This search looked for a crystal among 10 crystals of space group Pmmm whose volume per atom was 14.750 Å³ to within 0.200 Å³. Each candidate was calculated separately with MACE-MPA-0 in MACE 0.3.16.

Each candidate is listed below with its mean atomic mass, which was known before the search.

| candidate | mean atomic mass (u) |
|---|---|
| GaCu3 | 65.09 |
| AlCuAgPt | 98.37 |
| BaZrSnPbO6 | 65.05 |
| Mn2Ni3Pt3 | 108.90 |
| Hf2GaPt | 155.45 |
| Hf2SiGeO8 | 48.81 |
| HfTiSiSnO8 | 41.76 |
| NbWMo6 | 106.56 |
| BaSrZrRuO6 | 51.32 |
| GeSn3O8 | 46.40 |

For crystals of space group Pmmm, earlier results indicated that volume per atom mostly rose with mean atomic mass, with a higher mean atomic mass giving a larger volume per atom. Candidates were chosen accordingly.

1. The first calculation, for GaCu3, gave 12.749 Å³.
2. To bring the value up toward the target, AlCuAgPt was taken next for its higher mean atomic mass of 98.37 u. The result was 14.625 Å³.

With a result within the tolerance around the target of 14.750 Å³, this crystal was taken as the match after two runs.